We have 13 crystals with the Heusler structure and want one with a density of 7.4 g/cm³, allowing 0.3 g/cm³. Calculations with revPBE in SIESTA are made for one candidate at a time.

Each candidate's mean atomic mass is already available. The table below collects these values.

```
candidate,mean atomic mass (u)
Al2AgPd,67.06
Ni2AuSn,108.27
Ni2AuSb,109.03
ScCd2Ru,92.71
Hf2TiMo,125.20
Ni2AuGe,96.75
ScRuGe2,72.82
TiMn2Mo,63.42
TiRe2Mo,129.06
TiTaRu2,107.74
Al2CdPd,68.20
Ni2AuPb,130.39
ScGa2Ru,71.37
```

Earlier results for crystals with the Heusler structure show that those with a higher mean atomic mass mostly have a higher density. We use this to guide the choice. Starting with TiRe2Mo, we obtain 13.9 g/cm³. The result is above the target. We therefore try Al2CdPd, with a lower mean atomic mass of 68.20 u, and obtain 6.6 g/cm³. A straight line through the last two results puts the target at a mean atomic mass of about 74.87 u. Among the crystals left, ScRuGe2 comes nearest, with 72.82 u, and it gives 7.3 g/cm³. The search is finished, since this crystal comes close enough to 7.4 g/cm³. It took three runs.